On the pressure needed for a given band gap in AlGa3B2N6 (Cm)

The question here is the pressure at which AlGa3B2N6 (Cm) attains a band gap of 4.31 eV, within 0.01 eV, and it is answered by calculations with HSE06@PBE in GPAW. All structures had first been relaxed with PBEsol. Runs could be performed at 0, 4, 8 and 12 GPa and at no other settings.

The search begins at 0 GPa, which gives 4.22 eV.

With the first run placed at the extreme end of the range and its result too low, the search could only move in one direction. 8 GPa was therefore tried next, giving 4.39 eV.

By a linear estimate from the last two runs, the target lies at about 4.2 GPa. At 4 GPa, the nearest setting available, the value is 4.31 eV.

That result is within the tolerance, and no further runs were needed.